The aim is to find the share of In replaced by Al at which the lattice parameter a of GaIn2Sb3 (Cc) equals 13.1606 Å to within 0.0300 Å. Calculations were performed with PET-OMAD-S in UPET. Calculations are available only at 0, 25, 50, 75 and 100 %.

A first run was made at 75 %. It gives 13.1089 Å. This is below the target. A single run does not show which direction to take, so a second run was made at 100 %, giving 12.9903 Å. The value departed further from the target. The next run was therefore made at 50 %, on the other side, and yields 13.2390 Å. The target of 13.1606 Å lies between the results for the neighbouring settings 50 % and 75 %, but neither is within the tolerance. The closest is 75 %, with 13.1089 Å. Linear interpolation between the two results reaches the target at about 65 %.